Finding the biaxial strain in the (010) plane at which InAgSeS (I2_12_12_1) reaches a target density

Using PET-MAD-S 1.6+D3(BJ) in UPET, I look for the biaxial strain in the (010) plane at which InAgSeS (I2_12_12_1) reaches a density of 5.44 g/cm³, within 0.01 g/cm³. Runs are available at -1, 0, +1 and +2 % and at no other settings.

I start at +2 % and obtain 5.35 g/cm³. So far the result is too low. Because stretching a crystal usually lowers its density, the next run used +1 %. It gives 5.37 g/cm³. The last step went the right way but not far enough, so I go on to 0 %. It gives 5.41 g/cm³. From a straight line through the last two points, the target lies at roughly -0.8 %. I use -1 % and get 5.44 g/cm³. That is within the tolerance, so the search ends here.

Below are the runs described above, listed from first to last.

```
strain (%)  density (g/cm³)
2                      5.35
1                      5.37
0                      5.41
-1                     5.44
```